This part records a search among 10 crystals that contain sodium for a band gap of 7.010 eV, within 0.100 eV. Each candidate was calculated on its own with SCAN in VASP. All structures come from an earlier relaxation with PBEsol, and I used them as they were. Here are the candidates with their mean atomic mass, which I had before the search.

| candidate | structure | mean atomic mass (u) |
|---|---|---|
| Na2NbSbO6 | P4/mmm | 35.7 |
| NaLaPd10 | P6/mmm | 102.2 |
| BaNa2BrN | P4/mmm | 55.4 |
| NaInPtPb | F-43m | 135.0 |
| NaVO3 | C2/c | 24.4 |
| NaF | rock salt | 21.0 |
| Na6SiSe | P-6m2 | 30.6 |
| NaLiTaNbO6 | R3 | 40.0 |
| KNaAgI3 | Pmm2 | 91.8 |
| Na2CdGeO4 | Pmm2 | 36.9 |

For crystals that contain sodium, the earlier data suggest a pattern: the mean atomic mass and the band gap mostly move in opposite directions. So when I needed a smaller band gap, I looked at candidates with a higher mean atomic mass.

I calculated Na2CdGeO4 first. The result was 0.000 eV. That is too low, so I moved to a crystal with a lower mean atomic mass: NaF, at 21.0 u. It gave 7.040 eV. Since this result is within the tolerance, I stopped here. This is the crystal the search was for.